Target: a maximum zone-centre phonon frequency without LO shift of 398.5 cm⁻¹ for NbP (I4_1md), within 2.0 cm⁻¹. The setting to vary is the pressure. All runs use PET-OMAD-S in UPET. Settings are fixed in advance. They are 0, 3, 6 and 12 GPa, and runs are possible at these only.

The first run is at 0 GPa. It gives 372.8 cm⁻¹. No setting lies past the one used first. That first value was too low. The search can therefore move in one direction only. It moves to 3 GPa, which gives 385.6 cm⁻¹. The last two runs suggest, on a straight line, a setting of about 6.0 GPa. The nearest available one is 6 GPa. At 6 GPa, the value is 398.2 cm⁻¹. This lies within the tolerance. The search took three runs.